Goal: a maximum zone-centre phonon frequency without LO shift of 388.48 cm⁻¹ for Ba2ZrS4 (I4/mmm), within 2.00 cm⁻¹, set by biaxial strain in the (001) plane. All runs are PBEsol calculations in GPAW 26.7.0. The answer must come from runs at -1, -0.5, 0, +0.5 and +1 %, since these are the only settings that can be computed.

Starting at 0 % gives 364.77 cm⁻¹. The first value was too low. A run at −0.5 %, made to find the direction, gives 375.88 cm⁻¹. From a straight line through the last two points, the target lies near −1.07 %. At −1 %, the nearest setting, the result is 387.22 cm⁻¹. This is close enough to 388.48 cm⁻¹. The search is complete.